Which of the crystals that contain titanium has the wanted formation energy

We look among 9 crystals that contain titanium for one whose formation energy is −1.400 eV/atom, to within 0.100 eV/atom. Each candidate is calculated separately with revPBE in SIESTA.

For every candidate, the volume per atom is available from earlier calculations. They are listed below.

```
candidate  structure  volume per atom (Å³)
BaSrTi2O6       Amm2                  13.2
Sr2HfTiN4       C2/m                  14.0
TiPdSi          F222                  15.5
TiO2          P3_121                  20.3
Sr2HfTiO6     P4/mmm                  13.5
Ti3AlC         Pm-3m                  14.8
SrTiO3        I4/mcm                  12.4
Ti2W3         I4/mmm                  16.7
TiAg          P4/nmm                  17.6
```

Earlier results on crystals that contain titanium link the two properties. Where the volume per atom is larger, the formation energy is mostly higher as well, and this guides which candidate to try.

The first run, for Ti2W3, gives 0.010 eV/atom. Too high, so we go to a smaller volume per atom: Sr2HfTiN4 (14.0 Å³), which gives −1.363 eV/atom. That matches the target of −1.400 eV/atom, so this crystal is the one, found after two runs.